**Tuning of the minimum direct gap of AlP (zinc blende) by thickness of a film with (110) faces**

At which thickness of a film with (110) faces does the minimum direct gap of AlP (zinc blende) come to 1.733 eV, within 0.040 eV? This is answered by PBEsol calculations carried out in GPAW. Runs are restricted to 3.9, 7.7, 11.6 and 15.5 Å, and no other settings can be used.

At 11.6 Å, a value of 1.605 eV is obtained.

This is too low, and the direction is not yet known, so a second run is made at 7.7 Å. It gives 1.738 eV. With this, 1.733 eV is matched within the tolerance after two runs, and the search is closed.